## NbH2 (fluorite): finding the strain along [001] under uniaxial stress that gives the wanted uniaxial stress

For NbH2 (fluorite), which strain along [001] under uniaxial stress gives a uniaxial stress of -2.3 GPa? A result within 0.4 GPa counts. We find out with PET-OMat-S in UPET 0.3.1. Keep the available settings in mind. They are -2.4, -1.2, +1.2 and +2.4 %, and nothing in between.

The first run, at +2.4 %, gives 3.8 GPa. The last value was too high. Since more stretching needs more tensile stress, the right move is toward -1.2 %. The result there is -2.1 GPa. That is within the tolerance, so the search stops here.